We want to find the pressure at which the volume per atom of Si3Ge (P3m1) reaches 20.425 Å³, within 0.020 Å³. To answer this, we run calculations with Tersoff in LAMMPS. Only the settings 0, 0.5, 1 and 2 GPa are open to us for calculations.

The first run, at 0 GPa, gives 20.641 Å³. So far the result is too high. We know that pressure lowers the volume per atom. This points to 1 GPa, which yields 20.422 Å³. Since the value is within the tolerance, the search ends. An interpolation between the runs gives about 0.986 GPa as the setting for exactly 20.425 Å³.